**Matching a set substitution energy: survey of platinum-doped crystals**

Which of 14 platinum-doped crystals has a substitution energy of 8.002 eV, within 0.300 eV? Candidates are calculated one by one, using PBEsol in the unnamed plane-wave code.

Values of distance to the site's neighbours from earlier calculations are available for all candidates and are given here.

```json
[
  {"candidate": "Ta2Si", "crystal structure": "I4/mcm", "defect": "Pt-doped, cell of 24 atoms", "mean distance to neighbours (Å)": 2.64},
  {"candidate": "Ni2SiO4", "crystal structure": "spinel", "defect": "Pt-doped, cell of 28 atoms", "mean distance to neighbours (Å)": 2.21},
  {"candidate": "LiNbO3", "crystal structure": "R3c", "defect": "Pt-doped, cell of 70 atoms", "mean distance to neighbours (Å)": 2.30},
  {"candidate": "TiN", "crystal structure": "rock salt", "defect": "Pt-doped, cell of 54 atoms", "mean distance to neighbours (Å)": 2.18},
  {"candidate": "MoP2", "crystal structure": "Cmc2_1", "defect": "Pt-doped, cell of 36 atoms", "mean distance to neighbours (Å)": 2.53},
  {"candidate": "FeNi3", "crystal structure": "Cu3Au type", "defect": "Pt-doped, cell of 32 atoms", "mean distance to neighbours (Å)": 2.53},
  {"candidate": "ZrPd7As2", "crystal structure": "I4/mmm", "defect": "Pt-doped, cell of 30 atoms", "mean distance to neighbours (Å)": 2.82},
  {"candidate": "Cr2CuS4", "crystal structure": "spinel", "defect": "Pt-doped, cell of 28 atoms", "mean distance to neighbours (Å)": 2.38},
  {"candidate": "AlRh", "crystal structure": "CsCl type", "defect": "Pt-doped, cell of 32 atoms", "mean distance to neighbours (Å)": 2.61},
  {"candidate": "CuAu", "crystal structure": "P4/mmm", "defect": "Pt-doped, cell of 32 atoms", "mean distance to neighbours (Å)": 2.70},
  {"candidate": "In7Pd3", "crystal structure": "Im-3m", "defect": "Pt-doped, cell of 40 atoms", "mean distance to neighbours (Å)": 2.79},
  {"candidate": "FeCo3", "crystal structure": "P4/mmm", "defect": "Pt-doped, cell of 32 atoms", "mean distance to neighbours (Å)": 2.52},
  {"candidate": "SrTiO3", "crystal structure": "I4/mcm", "defect": "Pt-doped, cell of 40 atoms", "mean distance to neighbours (Å)": 1.98},
  {"candidate": "AlAgTe2", "crystal structure": "Pm", "defect": "Pt-doped, cell of 32 atoms", "mean distance to neighbours (Å)": 2.60}
]
```

Earlier results for platinum-doped crystals show that those with a larger distance to the site's neighbours mostly have a lower substitution energy. This guides the choice of candidates.

1. The first calculation, for Pt-doped FeNi3, yields -0.155 eV.
2. The value falls short of the target. We therefore moved to Pt-doped SrTiO3, whose distance to the site's neighbours is smaller at 1.98 Å, and obtained 8.005 eV.

That matches the target of 8.002 eV, so this is the crystal being looked for.